Pressure as a means of setting the mean nearest-neighbour distance of Ba2TiPbO6 (P4/mmm)

The aim here is to find the pressure for which Ba2TiPbO6 (P4/mmm) has a mean nearest-neighbour distance of 2.164 Å, within 0.002 Å, using r2SCAN calculations in the unnamed plane-wave code. Runs are limited to 0, 2.5, 5, 7.5 and 10 GPa, and no intermediate settings are available.

The first run, at 0 GPa, gives 2.184 Å.

So far the value is too high. It is known that pressure usually brings the atoms closer together. The search therefore moves to 2.5 GPa, which gives 2.174 Å.

Drawing a straight line through the two most recent points gives about 5.0 GPa for the target. The closest setting we can use is 5 GPa, and it yields 2.164 Å.

The result is within the tolerance of the target value, so no further runs are needed.